### Crystals of space group I4_1/amd: crystal with a given volume per atom

Question: which of the 12 crystals of space group I4_1/amd has a volume per atom of 11.8 Å³, within 0.8 Å³? The volume per atom is calculated with r2SCAN in VASP, one candidate at a time.

Known in advance, the mean atomic mass of every candidate:

| candidate | mean atomic mass (u) |
|---|---|
| Mo | 95.95 |
| Co | 58.93 |
| Cr | 52.00 |
| As2S | 60.63 |
| Sr | 87.62 |
| Fe | 55.84 |
| Ru | 101.07 |
| Zr | 91.22 |
| Pb | 207.20 |
| TlSbO2 | 89.53 |
| W | 183.84 |
| Te | 127.60 |

Trend for crystals of space group I4_1/amd from earlier results: higher mean atomic mass, mostly larger volume per atom. The candidates are chosen accordingly.

The first candidate is Fe. Its volume per atom: 13.1 Å³. Too high, so a crystal with a lower mean atomic mass is next: Cr, with mean atomic mass 52.00 u. It gives 12.1 Å³. The target is 11.8 Å³, and this crystal meets it. Total: two runs.